The strain along [010] under uniaxial stress is to be found at which SrSnO3 (Imma) has a density of 6.271 g/cm³, within 0.006 g/cm³. Calculations are done with PBEsol in VASP. Calculations are possible at 0, +1.2, +2.4 and +3.6 % and at no other setting.

At 0 %, the first result is 6.353 g/cm³. The value so far is too high. Since stretching a crystal usually lowers its density, +2.4 % was run next. It gave 6.273 g/cm³. The target of 6.271 g/cm³ is met within the tolerance. The search is complete after two runs.